### Share of Hg replaced by Cd and the Young's modulus of HgTe (zinc blende)

We search for the share of Hg replaced by Cd that brings the Young's modulus of HgTe (zinc blende) to 39.0 GPa within 0.6 GPa, using Stillinger-Weber in LAMMPS 22 Jul 2025. The setup permits calculations at 0, 25, 50, 75 and 100 % and at no other settings.

We start at 50 % and obtain 45.1 GPa.

With the value too high and only one run done, we test 75 % to find the direction. It returns 48.4 GPa.

A linear estimate from the last two results points to roughly 4 %, so the next run goes to 0 %, the closest available setting, and returns 38.9 GPa.

That result meets the tolerance, and the search ends after three runs.